Target: a volume per atom of 20.00 Å³ for GaP (zinc blende), within 0.02 Å³, reached by adjusting the pressure. Method: PBEsol, in Quantum ESPRESSO. The possible settings for a run are limited to 0, 0.5, 1 and 2 GPa, so the answer has to be found among these values.

We begin at 2 GPa, which yields 19.67 Å³. Because pressure lowers the volume per atom, a result that is too low tells us which side to search next. The protocol takes 1 GPa and obtains 19.89 Å³. Assuming a straight-line dependence through the last two runs, the target would be met at about 0.50 GPa. At 0.5 GPa, the nearest available setting, the result is 20.00 Å³. That is within the tolerance, and no further run is needed.